### Matching a required electron affinity within films with (001) faces

Which of 9 films with (001) faces has an electron affinity of 4.60 eV, within 0.07 eV? Electron affinity is calculated for one candidate at a time with PBE in GPAW. Earlier calculations give the following mean nearest-neighbour distance for each candidate.

| candidate | crystal structure | film | mean nearest-neighbour distance (Å) |
|---|---|---|---|
| GeSnO4(001) | P2/c | 10.1 Å | 1.9091 |
| PtSnSe(001) | P2_13 | 12.7 Å | 2.5478 |
| SrSnTe2(001) | – | 13 Å, Sn at the surface | 3.1252 |
| GaAs(001) | Pa-3 | 7.1 Å | 2.4684 |
| PtBiTe(001) | P2_13 | 6.8 Å | 2.7094 |
| Mg2ZnO3(001) | Immm | 18.1 Å | 2.0886 |
| TiCu4S4(001) | I-42m | 16.0 Å | 2.3086 |
| PbTe(001) | rock salt | 9.8 Å | 3.1824 |
| CsI(001) | – | 8 Å, Cs at the surface | 3.8227 |

Trend used for selection, valid for films with (001) faces: a larger mean nearest-neighbour distance usually goes with a smaller electron affinity, according to earlier results. Candidate 1: PtBiTe(001), result 4.32 eV. The result falls short of the target. The next choice, PtSnSe(001), has a smaller mean nearest-neighbour distance of 2.5478 Å and gives 4.64 eV. The crystal sought has been found, after two runs.